Among 14 crystals of space group P3m1 that contain nitrogen, I searched for one with a density within 0.100 g/cm³ of 5.261 g/cm³, calculating the candidates one at a time with MACE-MPA-0 in MACE. The mean atomic mass of each candidate is already known and is listed below.

```
candidate,mean atomic mass (u)
AlIn2B5N8,26
AlGaB2N4,22
Al3In3P2N4,45
Cr2AlWN4,46
AlGaSbN,58
ScBN2,21
Y2GaN3,48
YSc4BN6,30
Al5Ga2BN8,25
In3BN4,51
AlBSbN,43
AlIn3Sb3N,94
EuSnN2,75
In3P2N,70
```

For crystals of space group P3m1 that contain nitrogen, earlier results indicate that a higher mean atomic mass mostly goes with a higher density, and I chose the candidates with this in mind. I started with Y2GaN3, which gives 4.920 g/cm³. The result lies below the target, so the next candidate was AlGaSbN, with a higher mean atomic mass of 58 u. Its result is 5.316 g/cm³. So this is the crystal that the search was meant to find, reached after two runs.